**Searching crystals that contain manganese for a wanted maximum zone-centre phonon frequency without LO shift**

Among 10 crystals that contain manganese, we look for one that reaches a maximum zone-centre phonon frequency without LO shift of 156.2 cm⁻¹, within 10.0 cm⁻¹, calculating each candidate with PBEsol in VASP 6.6.1. Earlier calculations give the volume per atom of each candidate, as the following table lists.

```
candidate     structure  volume per atom (Å³)
MnFeTe2           P-3m1                  18.7
VMn3         Cu3Au type                  11.0
MnNi2Ge         Heusler                  11.7
Li2MnF4            Cmmm                  11.2
MgMnF4             Cmmm                  12.0
MgMnCd2S4            Pm                  23.2
Mn2TeSe            R-3m                  20.4
MnNi3        Cu3Au type                  10.8
MnAg3        Cu3Au type                  16.3
MnPtSn     half-Heusler                  19.1
```

To choose among the candidates, the search uses what earlier results show for crystals that contain manganese, namely that a larger volume per atom mostly comes with a lower maximum zone-centre phonon frequency without LO shift.

The first candidate, MnFeTe2, gives 196.7 cm⁻¹. The result lies above the target. We therefore turn to Mn2TeSe, whose volume per atom of 20.4 Å³ is larger, and obtain 161.8 cm⁻¹. The crystal thus fulfils the condition, and the search ends after two runs.